## Screening crystals that contain aluminium for a given elastic constant C44

This section looks for an elastic constant C44 of 45.1 GPa, within 4.0 GPa, among 16 crystals that contain aluminium. We compute the elastic constant C44 of each candidate separately, with PET-OMat-S in UPET 0.3.1. The following table lists the volume per atom of the candidates. All values come from earlier calculations.

| candidate | structure | volume per atom (Å³) |
|---|---|---|
| AlCu2Pt | R3m | 13.356 |
| AlCo2Cu2 | I4/mmm | 11.548 |
| AlPtW6 | Pm-3 | 15.871 |
| Hf2VAlO8 | I-4 | 10.458 |
| TiAl2GaSb4 | P-4m2 | 30.668 |
| Hf4AlGeC2 | P-6m2 | 16.357 |
| AlGaIn2Sb4 | P3m1 | 33.312 |
| AlNiCuAu | F-43m | 13.658 |
| Al3Ni2Ag | P4/mmm | 13.490 |
| ScAlCdAg | F-43m | 19.245 |
| TiAlWMo | F-43m | 15.691 |
| Al2GaSb3 | I-4m2 | 30.169 |
| TiAlCoIr | P4mm | 13.558 |
| AlInB4N6 | P3m1 | 8.160 |
| Al2CoRu | P4/mmm | 12.655 |
| Eu2AlHg | Heusler | 28.600 |

For crystals that contain aluminium, a larger volume per atom mostly goes with a lower elastic constant C44. The search uses this trend to pick candidates. The first candidate is AlInB4N6. Its elastic constant C44 comes out at 175.0 GPa. The value exceeds the target. A larger volume per atom is called for. TiAl2GaSb4 has 30.668 Å³ and gives 14.9 GPa. The last two results define a straight line. It meets the target at a volume per atom of about 26.422 Å³. Eu2AlHg, at 28.600 Å³, is nearest among those left. It yields 30.0 GPa. Too low. The next candidate should have a smaller volume per atom. ScAlCdAg, at 19.245 Å³, gives 46.9 GPa. This crystal meets the target of 45.1 GPa. No more candidates need testing.